# The band gap of SiGeO4 (Cmmm) as a function of strain along [001] under uniaxial stress

A series of PBE0@PBE calculations in GPAW 26.7.0 was undertaken to establish the strain along [001] under uniaxial stress at which the band gap of SiGeO4 (Cmmm) lies within 0.02 eV of 5.60 eV. Structural relaxation had been carried out in advance with PBEsol, and the resulting geometries were used as given. Calculations can be carried out only at the following settings: -1.2, 0, +1.2 and +2.4 %.

The initial run was made at +1.2 % and produced 5.75 eV. As the value is too high and the direction of the dependence is not yet known, a second run followed at -1.2 %, with the result 6.03 eV.

A linear estimate from the last two results places the target at about +2.5 %. The run was made at +2.4 %, the closest setting available, and yielded 5.61 eV. This lies within the tolerance of the target, and the search is concluded after three runs.

All of the runs discussed in this section are collected below in chronological order.

| strain (%) | band gap (eV) |
|---|---|
| 1.2 | 5.75 |
| -1.2 | 6.03 |
| 2.4 | 5.61 |